The aim is to find, among 8 crystals with the cubic perovskite structure that contain fluorine, one whose formation energy is -2.5211 eV/atom to within 0.0400 eV/atom. Each candidate is calculated in turn with PBE, using Quantum ESPRESSO. For each candidate, the volume per atom from earlier calculations is as follows.

```
candidate  volume per atom (Å³)
KMnF3                     15.33
NaMnF3                    14.73
RbMnF3                    15.90
CaLiF3                    10.63
BaLiF3                    13.23
CsMnF3                    16.86
MnTlF3                    15.91
CsPbF3                    23.57
```

In earlier results for crystals with the cubic perovskite structure that contain fluorine, the ones whose volume per atom is larger mostly have a formation energy that is higher, so the volume per atom is a useful guide here. To start, we calculate BaLiF3 and get -3.4865 eV/atom. That is too low, so a crystal with a larger volume per atom is next: CsPbF3, whose volume per atom is 23.57 Å³. It gives -2.5238 eV/atom. That fits the target of -2.5211 eV/atom, so this crystal is the answer.